At which biaxial strain in the (010) plane does the volume per atom of ZrTaSiGe (Pmm2) come to 17.632 Å³, within 0.010 Å³? The question was answered with PET-OMat-S calculations carried out in UPET. Runs are available at -1, -0.5, 0, +0.5 and +1 % and at no other settings, which means the setting in question can only be one of these.

The search begins at 0 %, where the result is 17.598 Å³. It is known that stretching a crystal usually gives it more volume. With the current value too low, this pointed the search toward +0.5 %, and the run there gave 17.670 Å³. Here the search stops short of success: the target 17.632 Å³ lies between the results for 0 % and +0.5 %, with no setting in between, and neither result is within the tolerance. The closer one is 0 %, at 17.598 Å³, and linear interpolation suggests about +0.24 %.